Here the mean nearest-neighbour distance of CoCuSn2 (P-3m1) should come out at 2.505 Å, within 0.002 Å. The unknown is the biaxial strain in the (11-20) plane. We search for it with PBEsol runs in Quantum ESPRESSO 7.5. We can only run the calculations at -2.4, -1.6, -0.8 and 0 %.

To begin, we take 0 %. This yields 2.545 Å.
The current value is too high. It is known that stretching a crystal usually moves its atoms apart. This points towards -0.8 %, which gives 2.532 Å.
A linear estimate from the last two points puts the target near -2.46 %. We run at -2.4 %, the closest setting on offer, and get 2.505 Å.
That is close enough to 2.505 Å. The search stops after three runs.